### Picking a crystal by its density from crystals of three elements

In this exercise I search 11 crystals of three elements for a density of 11.7 g/cm³, within 0.3 g/cm³, calculating one candidate at a time with HSE06 in the unnamed code.

For each candidate I already have the mean atomic mass, shown in the table below.

```
candidate  structure  mean atomic mass (u)
NiPdSi2       Pmc2_1                  55.3
Nb5VNi2        P-4m2                  79.1
Ti2InW        P4/mmm                  98.6
V2WO6       P4_2/mnm                  42.4
Zn4S3O        P6_3mc                  46.7
Cd3PbSe4       Pm-3m                 107.5
TaNbPd2         Pccm                 121.7
ScVN2           R-3m                  31.0
CaWO4         I4_1/a                  48.0
ZrHfPb4          P-1                 183.1
SrPdAs      P6_3/mmc                  89.7
```

Earlier results for crystals of three elements show that those with a higher mean atomic mass mostly have a higher density. I use this to choose the next candidate.

I start with CaWO4. The calculation gives 6.1 g/cm³.

I need a higher value, so I go to a crystal with a higher mean atomic mass. For TaNbPd2, with 121.7 u, I get 12.3 g/cm³.

The last two results, joined by a straight line, point to a mean atomic mass of about 114.6 u. I pick Cd3PbSe4, the nearest remaining candidate with 107.5 u, which gives 7.3 g/cm³.

After three runs, I have not found the crystal I am looking for. The results so far and the rule that guided the search put its mean atomic mass between 107.5 u and 121.7 u, but none of the candidates I have not yet tried falls in that range. The closest result was for TaNbPd2, at 12.3 g/cm³.